This search looks for the share of In replaced by Al that gives In6As5P (Cm) a Debye temperature of 335 K, within 8 K. Each run is a calculation with PET-OMat-S in UPET. Runs were possible at a fixed set of values, namely 0, 33.3, 66.7, 83.3 and 100 %.

The search begins at 33.3 %, which gives 281 K.

The value is too low. One run cannot tell us the direction, so we try 0 % next. The result is 245 K.

Following a straight line through the last two points leads to about 83 %. The nearest setting on offer is 83.3 %, and it yields 363 K.

By a linear estimate, the target lies near 64 %. The next run uses the closest setting, 66.7 %. It returns 330 K.

That is within the tolerance, so the search ends here.